## Finding the biaxial strain in the (0001) plane that gives BN (P6_3/mmc) a target band gap

Target: a band gap of 3.376 eV for BN (P6_3/mmc), within 0.020 eV. Setting varied: biaxial strain in the (0001) plane. Each run is calculated with vdW-DF-cx in VASP. Runs are available only at the following settings: -1, 0, +1 and +2 %.

Starting at 0 %, the run returns 3.410 eV.

The result lies above the target. To find the direction, a second run at −1 % is needed, and it gives 3.489 eV.

The last step increased the distance to the target. Switching sides to +1 % gives 3.332 eV.

Between 0 % and +1 % the result passes the target of 3.376 eV, but both values stay outside the tolerance and no further setting is available. The best result is 3.410 eV, at 0 %. A straight line through the two results reaches the target at about +0.4 %.